The task is to find, among 12 crystals that contain silicon, one with a maximum atomic spin moment of 0.69 μB, within 0.07 μB. Candidates are calculated one by one with r2SCAN+rVV10 in VASP. Before these calculations, the structures had been relaxed with PBE. Below are the candidates with their density of states near the Fermi level, taken from earlier calculations.

```
candidate,structure,DOS within 0.2 eV of the Fermi level (states/eV per atom)
HfVSi,half-Heusler,0.40
Hf2CoPt3Si4,C222,0.43
Mn2Al2GaSi,P4mm,0.33
Co7SiGe,P3m1,0.77
VPtSi,P-62m,0.54
MnSi,P2_13,0.31
Co3RuSi3Ge,R3,0.44
PdRuSi,P-62m,0.59
HfCoSi,half-Heusler,0.86
Ru6SiGe,P4/mmm,1.12
LaTiFe4Si4,C2/m,0.73
CrWSiN,Pmm2,0.47
```

The choice is guided by earlier results. For crystals that contain silicon, a higher density of states near the Fermi level mostly means a smaller maximum atomic spin moment.

1. We start with LaTiFe4Si4, which gives 1.00 μB.
2. Above target. We move to a higher density of states near the Fermi level and calculate HfCoSi, at 0.86 states/eV per atom. This gives 0.69 μB.

The result matches the target within the tolerance. The search ends with this crystal after two runs.